Using SevenNet-l3i5+D3(BJ) in SevenNet, candidates from 12 films with (100) faces are calculated one after another to find a surface energy of 0.57 J/m², within 0.07 J/m². Each candidate's mean nearest-neighbour distance, known from earlier calculations, appears in the following table.

```
candidate,crystal structure,film,mean nearest-neighbour distance (Å)
Mg4NiO5(100),C2/m,4.3 Å,1.9214
LaTaSiGeO8(100),I-4m2,3.5 Å,1.7820
Na3Ag2Cl5(100),C2/m,22.9 Å,2.6838
BaLiTeF(100),P4/nmm,6.7 Å,2.5965
LaCuSeO(100),P4/nmm,6.0 Å,2.3320
SiGeO4(100),Pmn2_1,8.3 Å,1.7621
RbAuO2(100),Cmcm,9.4 Å,2.2179
NaZnP(100),P4/nmm,10.0 Å,2.5816
Zn5TeSe2S2(100),I-4m2,4.0 Å,2.3458
MgZnF4(100),Cmmm,10.1 Å,1.9914
HfO2(100),P4_2/nmc,16.0 Å,2.0486
Mg3Se2S(100),I-4m2,6.2 Å,2.4546
```

The choice draws on earlier results for films with (100) faces: those with a larger mean nearest-neighbour distance mostly show a lower surface energy. The first candidate is LaTaSiGeO8(100), with a surface energy of 1.02 J/m². The value lies above the target, so the search turns to a larger mean nearest-neighbour distance and takes Mg4NiO5(100), at 1.9214 Å. This gives 3.43 J/m². Contrary to expectation, the value for Mg4NiO5(100) is further from the target, showing that the mean nearest-neighbour distance is not the only factor. The search continues from here. Since the result is above the target, the next candidate has a larger mean nearest-neighbour distance. The choice is Na3Ag2Cl5(100) (2.6838 Å), which gives 0.59 J/m². Its value matches the target of 0.57 J/m² within the tolerance, so the search ends here.